Find the biaxial strain in the (001) plane for which the density of B2PN (P-4m2) equals 3.213 g/cm³, within 0.006 g/cm³. The calculations use r2SCAN and run in VASP 6.6.1. A calculation is possible at -2.4, -1.6, -0.8 and 0 %, but at no other setting.

First, a run at -1.6 %. This gives 3.257 g/cm³. The value so far is too high. We know that stretching a crystal usually lowers its density. So the next setting is -0.8 %, on the side this points to. It gives 3.216 g/cm³. This is within the tolerance, so the search ends.